For Sc2InN3 (I4/mmm), the biaxial strain in the (001) plane is sought at which the density equals 5.62 g/cm³ to within 0.01 g/cm³. The density is calculated with PET-OMat-S using UPET 0.3.1. The accessible settings are limited to -0.75, 0, +0.75 and +1.5 %, and the answer is therefore confined to these values.

The first run, at 0 %, gave 5.66 g/cm³. The present result is too high, and because stretching a crystal usually lowers its density, the appropriate side of the range is clear. The next run, at +0.75 %, returned 5.61 g/cm³. This result falls within the accepted tolerance around the target of 5.62 g/cm³. No further setting was tested. For a result of exactly 5.62 g/cm³, interpolation between the runs indicates about +0.600 %.